Identifying a crystal with the required mean nearest-neighbour distance from among crystals of space group C2

Which of 12 crystals of space group C2 has a mean nearest-neighbour distance of 2.6276 Å, within 0.0400 Å? Candidates are calculated one by one, using MACE-MPA-0 in MACE 0.3.16.

For guidance, the mean atomic mass of each candidate, already known, is tabulated below.

```
candidate,mean atomic mass (u)
Ta3NbP4,95.0
Li4SiCO6,13.7
CuAuSn4Pb4,156.4
Li2PdO2,30.5
Mg2Ge2As3P,56.2
Zr2HfTiSi4O16,32.4
SiGe5Sn2Pb2,104.3
SiGeS2O2,32.8
ZrTiO4,33.8
LaYTaNbO8,52.5
Si2GeCO8,22.4
SiO2,20.0
```

Past results for crystals of space group C2 suggest that a higher mean atomic mass mostly means a larger mean nearest-neighbour distance, and this is used to guide the search.

Zr2HfTiSi4O16 was calculated first and gives 1.7403 Å. Next comes Ta3NbP4, chosen for its higher mean atomic mass of 95.0 u because the last result was too low, and it yields 2.5050 Å. The last two results, joined by a straight line, point to a mean atomic mass of about 105.0 u. SiGe5Sn2Pb2, with 104.3 u, is the closest remaining candidate and gives 2.5569 Å. This is below the target, so a crystal with a higher mean atomic mass was chosen next: CuAuSn4Pb4, whose mean atomic mass is 156.4 u. It gives 2.8562 Å. Search closed after four runs. On the results to date and the rule used to guide the search, the required crystal should have a mean atomic mass between 104.3 u and 156.4 u. None of the candidates not yet tried falls within that range. The nearest result was that of SiGe5Sn2Pb2, at 2.5569 Å.